For Ir (fcc), the aim is to locate the pressure at which the lattice parameter a equals 3.843 Å within 0.002 Å. The runs below were done with PBE in SIESTA 5.4.2. For this question the available runs cover 0, 4, 8 and 12 GPa only.

At 0 GPa, the starting point, the calculation yields 3.870 Å. The value so far is too high, and since pressure usually shortens the lattice parameters, the next setting to try is 4 GPa, which gives 3.856 Å. Taking a straight line through the previous two runs, the target falls at about 7.7 GPa, and the closest setting that can be used, 8 GPa, produces 3.844 Å. This result lies within the tolerance, and the search ends.